Strain along [001] under uniaxial stress as a control on the mean nearest-neighbour distance of Si7C (P-43m)

The study seeks the strain along [001] under uniaxial stress at which Si7C (P-43m) has a mean nearest-neighbour distance of 2.146 Å, within 0.001 Å. We run PBE in GPAW to find it. Runs are available at 0, +1, +2 and +3 % and at no other setting.

The search begins at 0 %, which gives 2.141 Å. It is known that stretching a crystal usually moves its atoms apart. As the present result is too low, the search continues with +1 % and finds 2.145 Å. This falls inside the tolerance, and no further run is needed.